Target: a transverse speed of sound of 1.815 km/s, within 0.100 km/s. The candidates are 10 crystals of space group Pa-3. Their transverse speed of sound is calculated one by one with PBEsol in the unnamed code.

Each candidate already has a calculated mean nearest-neighbour distance. The values are as follows.

| candidate | mean nearest-neighbour distance (Å) |
|---|---|
| PdSe2 | 2.4910 |
| PdTe2 | 2.7163 |
| MoSe2 | 2.5562 |
| GeO2 | 1.9249 |
| PtSe2 | 2.5314 |
| NiSe2 | 2.4142 |
| RuO2 | 1.9720 |
| TlHO2 | 1.4821 |
| AlAs | 2.4244 |
| AlHO2 | 1.3792 |

The candidates are crystals of space group Pa-3. For such crystals of space group Pa-3, earlier results link a larger mean nearest-neighbour distance with a lower transverse speed of sound in most cases. The choice relies on this link. The search starts with AlAs. The result is 3.235 km/s. This lies above the target. The search moves to a larger mean nearest-neighbour distance. The candidate is PdTe2 (2.7163 Å), and it gives 1.863 km/s. PdTe2 reaches the target of 1.815 km/s with 1.863 km/s. That took two runs.